**Locating the biaxial strain in its plane at which Sb2TeSe2 (single layer) attains a given ionisation energy**

Calculations with PBE in CP2K 2026.2 are used to locate the biaxial strain in its plane at which the ionisation energy of Sb2TeSe2 (single layer) reaches 5.294 eV to within 0.020 eV. Runs are limited to -3, -1.5, 0, +1.5 and +3 %, and no intermediate settings are available.

A first calculation is made at -1.5 % and gives 5.455 eV. Because this is above the target and one run cannot show the trend, a second run at -3 % is needed. It yields 5.293 eV. This lies within the tolerance, and the search is complete after two runs in total. From an interpolation between the runs, exactly 5.294 eV would lie near -2.99 %.